Effect of biaxial strain in its plane on the ionisation energy of ZnBi2Te4 (single layer)

At which biaxial strain in its plane does the ionisation energy of ZnBi2Te4 (single layer) reach 5.393 eV, within 0.020 eV? Calculations with LDA in CP2K answer this question. For this search, the permitted settings are 0, +1.2, +2.4 and +3.6 % and no others.

With the first setting, +1.2 %, the value is 5.185 eV.

Too low so far. A single run cannot show the direction, so the next run is at +2.4 %, which gives 5.287 eV.

The last two runs, joined by a straight line, point to about +3.6 %. Taking the nearest setting, +3.6 %, gives 5.392 eV.

This lies within the tolerance, and the search ends here.

All runs described above are listed below in the order in which they were made.

| strain (%) | ionisation energy (eV) |
|---|---|
| 1.2 | 5.185 |
| 2.4 | 5.287 |
| 3.6 | 5.392 |